### The density of HfTaNb4N6 (Amm2) as a function of strain along [010] under uniaxial stress

Target: a density of 10.71 g/cm³ for HfTaNb4N6 (Amm2), within 0.01 g/cm³. Setting: strain along [010] under uniaxial stress. Method: PET-OMAD-S in UPET. Calculations are available only at -3.6, -2.4, -1.2 and 0 %.

At 0 %, the result is 10.65 g/cm³. Because stretching a crystal usually lowers its density, a result that is too low points to −2.4 %. That setting gives 10.77 g/cm³.

Drawing a straight line through the last two results points to about −1.2 %. At the nearest setting, −1.2 %, the result is 10.71 g/cm³. This value is close enough to 10.71 g/cm³. The search is complete after three runs.